## Crystals that contain indium: a search by elastic constant C44

In this exercise I search 14 crystals that contain indium for an elastic constant C44 of 46 GPa, within 2 GPa, calculating one candidate at a time with MACE-MPA-0 in MACE 0.3.16.

For each candidate, the volume per atom is known from earlier work, and I collect the values in the following table.

```
candidate            volume per atom (Å³)
LiIn (CsCl type)                   19.539
In4SbAsP2 (P-4m2)                  29.559
YScIn2N4 (R-3m)                    13.060
InTlBi2 (P4/mmm)                   31.085
InSb2P3 (P-6m2)                    27.603
AlIn4As3P2 (R3m)                   27.037
Al3In3As2N4 (P3m1)                 17.204
Ti4In2NO (P-3m1)                   14.534
InCoAgAu (F-43m)                   16.956
Al2In3As4P (R3m)                   26.336
Al2Ga3InSb6 (P3m1)                 30.836
Al2GaIn3Sb6 (P-4m2)                32.825
GaInN2 (P-4m2)                     13.747
YSc4InN6 (P4mm)                    12.408
```

Earlier results for crystals that contain indium show that those with a larger volume per atom mostly have a lower elastic constant C44. I use this to choose the next candidate.

For Al3In3As2N4, the first candidate, I get an elastic constant C44 of 39 GPa. I need a higher value, so I go to a crystal with a smaller volume per atom. For Ti4In2NO, with 14.534 Å³, I get 69 GPa. A straight line through the last two results puts the target at a volume per atom of about 16.581 Å³. Of the candidates left, InCoAgAu comes nearest (16.956 Å³), and it gives 47 GPa. It matches the target of 46 GPa within the tolerance, so this is the crystal I was looking for.